## Finding a crystal with the wanted minimum direct gap among crystals that contain nitrogen

I looked for a crystal among 9 crystals that contain nitrogen with a minimum direct gap of 0.90 eV, give or take 0.10 eV. Each candidate was calculated in turn with SCAN in GPAW. I used structures that had already been relaxed with r2SCAN.

The table below lists the mean atomic mass of each candidate, which was already known.

```
candidate  structure  mean atomic mass (u)
YScGa2N4        P4mm                  41.2
MgGeN2          R-3m                  31.2
NbN           I4_1md                  53.5
YScInN3         Imm2                  48.5
GaAlN2         P-4m2                  31.2
GaBN2           P3m1                  27.1
YScIn2N4        P4mm                  52.4
MgZrN2          P3m1                  35.9
ScGaN2          P3m1                  35.7
```

For crystals that contain nitrogen, earlier results point to a pattern: a higher mean atomic mass usually comes with a smaller minimum direct gap. That is what I went by here.

For MgGeN2, the first one I calculated, the minimum direct gap is 3.42 eV. Too high. I moved to YScIn2N4, whose mean atomic mass is higher at 52.4 u, and got 1.09 eV. Since the result is above the target, I picked NbN, with a higher mean atomic mass of 53.5 u. Its result is 0.86 eV. That matches the target of 0.90 eV within the tolerance, so this crystal is the one, found after three runs.